For ScGaInN3 (Imm2), the biaxial strain in the (001) plane that gives an in-plane stress of 3.80 GPa, within 0.40 GPa, is sought here with PET-OMat-S in UPET. The accessible settings are limited to -2.4, -1.2, +1.2 and +2.4 %, and no intermediate values can be run.

Starting at -2.4 %, the result is -4.39 GPa.

It is known that more stretching needs more tensile stress. With the current value too low, the search moves to -1.2 %, and the run returns -2.03 GPa.

A run further on, at +2.4 %, follows because the last step went the right way but stopped short. It gives 3.53 GPa.

Here the result falls within the tolerance, which concludes the search.